## The strain normal to the plane of YSc6N7 (C2/m) as a function of biaxial strain in the (010) plane

For YSc6N7 (C2/m), we need the biaxial strain in the (010) plane at which its strain normal to the plane comes to -0.70 % within 0.09 %. We find it with PBEsol runs in VASP 6.6.1. Any run has to use one of -2, -1, +1 and +2 %.

First, at +2 %: -0.90 %. Next comes -1 %, chosen because a crystal that is stretched in a plane usually gets thinner across it and the value so far is too low. This run gives 0.50 %. The target lies between the results at -1 % and +2 %, so the next run is at +1 %. It gives -0.46 %. Closest to -0.70 % is +2 %, with -0.90 %, but it still lies outside the tolerance, as does its neighbour in the pair +1 % and +2 %. The target lies between their results. Drawing a straight line between them, it would be met at about +1.5 %.

Each of the runs just described is listed below, in the order in which it was made.

| strain (%) | normal strain (%) |
|---|---|
| 2 | -0.90 |
| -1 | 0.50 |
| 1 | -0.46 |